Which of 13 crystals of space group R3m that contain antimony has an estimated Vickers hardness of 6.00 GPa, within 0.10 GPa? To answer this, we run PBE calculations in VASP 6.6.1, one candidate at a time. From earlier calculations, I already know the volume per atom of every candidate:

| candidate | volume per atom (Å³) |
|---|---|
| GaIn3SbP3 | 27.3 |
| Ga2In3Sb2As3 | 29.9 |
| InAlSb2 | 33.2 |
| Al2Ga2Sb3As | 28.5 |
| AlBSbP | 19.8 |
| Ga3InSbP3 | 24.3 |
| Al4Sb2AsP | 26.1 |
| GaInSbAs | 30.1 |
| Al4SbAs2P | 24.4 |
| Al2Ga2SbAs3 | 25.3 |
| Al4SbAs3 | 25.1 |
| AlGaIn2Sb4 | 33.3 |
| AlBSb2 | 24.2 |

The choice follows a trend from earlier results. In crystals of space group R3m that contain antimony, the estimated Vickers hardness is mostly lower when the volume per atom is larger. We start with Ga3InSbP3, whose estimated Vickers hardness comes out at 5.58 GPa. Because the result is too low, we move to a smaller volume per atom and choose AlBSb2 (24.2 Å³). Its result is 6.00 GPa. The search stops here, after two runs, because this crystal meets the target closely enough.